Finding the biaxial strain in the (001) plane that gives Ta2NbVO10 (Pm) a target density

For Ta2NbVO10 (Pm), we look for the biaxial strain in the (001) plane at which the density comes to 5.833 g/cm³ within 0.008 g/cm³. All runs use PET-OMat-S and are done in UPET. Runs can be done at -2.4, -1.6, -0.8 and 0 %, but not at any setting in between or beyond.

At 0 %, the first result is 5.681 g/cm³. The current result is too low. Given that stretching a crystal usually lowers its density, the setting −1.6 % is the sensible next step, and it yields 5.784 g/cm³.

From a straight line through the two latest results, the target should be reached at about −2.36 %. Running at −2.4 %, the nearest option, gives 5.837 g/cm³. This lies within the tolerance, and we stop here after three runs.

The following table gathers the runs above, listed in the sequence in which they were performed.

```
strain (%)  density (g/cm³)
0                     5.681
−1.6                  5.784
−2.4                  5.837
```